At which biaxial strain in the (001) plane does the strain normal to the plane of HfTiW2Mo2 (Imm2) reach 2.28 %, within 0.20 %? Calculations with PBEsol in VASP answer this. The runs are limited to -2, -1, +1 and +2 %.

A run at +1 % comes first. It gives -1.10 %. The value so far is too low. We know that a crystal that is stretched in a plane usually gets thinner across it. This points to -2 % as the next setting. It gives 2.28 %. This is within the tolerance of the target, 2.28 %. The search ends here, after two runs.